This section describes a search among 14 crystals of three elements for a mean nearest-neighbour distance of 1.860 Å, within a tolerance of 0.040 Å. Each candidate was calculated in turn with PBE+D3(BJ) as implemented in VASP 6.6.1. The following table gives the known mean atomic mass of each candidate.

| candidate | structure | mean atomic mass (u) |
|---|---|---|
| HfSn2S6 | P-3m1 | 67.59 |
| PtTeSe | P3m1 | 133.88 |
| GaCuO2 | Cmmm | 41.32 |
| NaBiCl4 | C2/m | 62.29 |
| ZnHgS2 | P3m1 | 82.52 |
| B7SbP8 | Pmm2 | 27.83 |
| Ga4PbTe7 | P-3m1 | 114.94 |
| NaBiS2 | I4_1/amd | 74.02 |
| Ga4PN3 | P-43m | 43.99 |
| TiSnS4 | C2/m | 49.14 |
| HfMoS4 | C2/m | 67.11 |
| Mg2AsCl | R3m | 39.75 |
| TaWSe4 | P-6m2 | 113.45 |
| HgCdSe2 | P-4m2 | 117.74 |

For crystals of three elements, earlier results indicate that the mean nearest-neighbour distance is mostly larger where the mean atomic mass is higher. The choice of candidates follows this trend.

1. For the first candidate, PtTeSe, the calculation yields a mean nearest-neighbour distance of 2.610 Å.
2. This is too high, so the next candidate should have a lower mean atomic mass. We chose TiSnS4, with a mean atomic mass of 49.14 u, which gives 2.467 Å.
3. This is above the target, so we turned to B7SbP8, whose mean atomic mass of 27.83 u is lower. Its result is 1.887 Å.

With this result, the crystal is identified after three runs.